## Finding the biaxial strain in the (100) plane that gives HfFe2Si2 (Pbcm) a chosen mean nearest-neighbour distance

At which biaxial strain in the (100) plane does the mean nearest-neighbour distance of HfFe2Si2 (Pbcm) reach 2.3810 Å, within 0.0020 Å? We answer this with PBE calculations in VASP. The setting must come from the list -4.5, -3, -1.5 and 0 %, as these are the only values at which a run is possible.

We start the search at 0 %, which gives 2.3885 Å. So far the value is too high. Given that stretching a crystal usually moves its atoms apart, the search turns to −1.5 %, where the calculation yields 2.3815 Å. The value falls within the tolerance, which concludes the search.